**Tuning the volume per atom of CdS (wurtzite) by pressure**

The question is at which pressure the volume per atom of CdS (wurtzite) reaches 15.3 Å³, within 0.5 Å³. We answer it with PBEsol calculations in the unnamed plane-wave code. For this question, the choice is limited to -2, -1, 0, 1.8, 4.2, 9, 18, 30, 45 and 60 GPa, since those are the only settings at which runs are possible.

At 0 GPa, the result is 24.7 Å³. At this point the result is too high. It is known that pressure lowers the volume per atom. Following that, the next run uses 18 GPa, and the value there is 20.4 Å³. A linear estimate from the last two runs puts the target near 39.3 GPa. We run at 45 GPa, the closest available setting, and get 16.7 Å³. Drawing a straight line through the last two results, the target falls at about 55.2 GPa. The nearest setting we can use is 60 GPa. It gives 15.3 Å³. That result is close enough to the target, and the search ends.